The goal here is to find, among 9 crystals of two elements, one with a shear modulus of 174 GPa, within 1 GPa. Candidates were calculated one after another with PET-MAD-S 1.6+D3(BJ) in UPET.

Earlier calculations give the following values of mean nearest-neighbour distance for the candidates.

```
candidate    structure  mean nearest-neighbour distance (Å)
SiC        zinc blende                               1.8804
SnS2         CdI2 type                               2.5704
HgS        zinc blende                               2.5561
AuI           P4_2/ncm                               2.6456
TiS3            P2_1/m                               2.2388
Sn3N4           P6_3/m                               2.0287
CdTe       zinc blende                               2.8196
GaS                R3m                               2.3274
SrTe         rock salt                               3.3236
```

Within crystals of two elements, the mean nearest-neighbour distance and the shear modulus have mostly moved in opposite directions in earlier results: a larger mean nearest-neighbour distance, a lower shear modulus. That helps decide where to look. Starting with SrTe, the calculated shear modulus is 23 GPa. Since the value is too low, the next candidate should have a smaller mean nearest-neighbour distance. That is TiS3, at 2.2388 Å, and it yields 25 GPa. The result lies below the target. We therefore moved to a smaller mean nearest-neighbour distance and tried SiC (1.8804 Å), which gives 174 GPa. This crystal meets the target of 174 GPa and is the one we wanted. The search took three runs.